Using UPET with PET-MAD-S 1.6, we look for the biaxial strain in the (001) plane at which the volume per atom of SiO2 (rutile) comes to 7.793 Å³, to within 0.010 Å³. Sampling is restricted to -0.8, 0, +0.8 and +1.6 %, with nothing in between.

Starting at -0.8 % yields 7.700 Å³.

The value so far is too low. Since stretching a crystal usually gives it more volume, the next run moves to +0.8 %, which gives 7.885 Å³.

Following a straight line through the last two runs leads to about 0.00 %. At 0 %, nearest to that, the result is 7.792 Å³.

This falls within the tolerance, so the search for 7.793 Å³ ends with three runs.

Below, the runs appear in the sequence in which they were carried out.

<table>
<tr><th>strain (%)</th><th>volume per atom (Å³)</th></tr>
<tr><td>-0.8</td><td>7.700</td></tr>
<tr><td>0.8</td><td>7.885</td></tr>
<tr><td>0</td><td>7.792</td></tr>
</table>